# Finding the pressure at which Mg2CdAg (Heusler) reaches a target volume per atom

For Mg2CdAg (Heusler), which pressure brings the volume per atom to 19.038 Å³? We accept a result within 0.090 Å³. Calculations are done with WC, using SIESTA. The setting is limited to a fixed set. It can take 0, 2, 4 and 8 GPa, and nothing in between.

We start at 8 GPa. The result is 17.202 Å³. We try 2 GPa next, because the value is too low and pressure lowers the volume per atom. The run gives 18.434 Å³. The linear estimate from the last two runs is about −0.9 GPa. We take 0 GPa, the closest available setting. The result is 19.019 Å³. The result lies within the tolerance, so the search is over.